At which biaxial strain in the (010) plane does the density of SiGe4 (Imma) come to 4.61 g/cm³, within 0.01 g/cm³? We run PBE calculations in VASP 6.6.1 to find out. We restrict the search to -3, -2, -1 and 0 %, since the setup allows runs at these settings only.

We begin with a run at 0 %, which gives 4.54 g/cm³.

The last run leaves the value too low. It is known that stretching a crystal usually lowers its density. Accordingly, the next run takes -2 %, giving 4.69 g/cm³.

The last two runs define a straight line that meets the target at roughly -0.9 %. We take -1 %, the nearest available setting, and obtain 4.62 g/cm³.

This lies within the tolerance, and the search closes after three runs.

For reference, the table below gives each run described so far, in the order of execution.

```
strain (%)	density (g/cm³)
0	4.54
-2	4.69
-1	4.62
```